Calculations with PET-OMAD-S (UPET) were used to establish which biaxial strain in the (100) plane brings the mean nearest-neighbour distance of SnO2 (I4_1/amd) to 2.0497 Å, with a tolerance of 0.0050 Å. Runs are restricted to -4.5, -3, -1.5 and 0 %.

Starting at 0 %, the calculation yields 2.0626 Å.

The value obtained so far is too high. Since stretching a crystal usually moves its atoms apart, the next run uses -1.5 %, which gives 2.0393 Å. Although 2.0497 Å falls between the results for the neighbouring settings -1.5 % and 0 %, neither comes within the tolerance. Of the two, -1.5 % is closer, giving 2.0393 Å. Interpolating linearly between them places the target at about -0.8 %.